## Finding the biaxial strain in the (001) plane that gives Ni3IrSi3Ge (Pm) a chosen density

This search looks for the biaxial strain in the (001) plane that gives Ni3IrSi3Ge (Pm) a density of 8.52 g/cm³ ± 0.01 g/cm³. The runs are made with PBEsol in GPAW. Runs are possible only at -1.5, -0.75, 0, +0.75 and +1.5 %.

The search starts at 0 %. The result is 8.48 g/cm³. So far the value is too low. It is known that stretching a crystal usually lowers its density. This points to -0.75 % as the next setting. The result is 8.54 g/cm³. The target 8.52 g/cm³ is bracketed by two neighbouring settings, -0.75 % and 0 %. Both results lie outside the tolerance. So no setting is found. The closest is -0.75 %, which gives 8.54 g/cm³. Linear interpolation suggests about -0.50 %.